### Searching crystals of the Cu3Au type for a target elastic constant C12

Our goal is an elastic constant C12 of 34.92 GPa, within 5.00 GPa, among 12 crystals of the Cu3Au type. We run PET-OMAD-S in UPET 0.3.1 on one candidate at a time. We start from the mean nearest-neighbour distance of each candidate, which earlier calculations provide. The table shows the values.

| candidate | mean nearest-neighbour distance (Å) |
|---|---|
| Ag3Hg | 2.91 |
| LiPt3 | 2.70 |
| Cu3As | 2.61 |
| LaTl3 | 3.40 |
| BaBi3 | 3.58 |
| Pd3Pb | 2.86 |
| Pt3Sn | 2.83 |
| Cu3Au | 2.62 |
| Al3Rh | 2.72 |
| TiPd3 | 2.73 |
| HfAl3 | 2.87 |
| Zr3Hf | 3.15 |

Among crystals of the Cu3Au type, a larger mean nearest-neighbour distance mostly goes with a lower elastic constant C12, according to earlier results. That helps us decide which candidate to try. The search begins with LiPt3. Its elastic constant C12 is 160.49 GPa. That is too high, so we move to a crystal with a larger mean nearest-neighbour distance: LaTl3, at 3.40 Å. It gives 37.98 GPa. This is the crystal we were looking for, so the search stops here.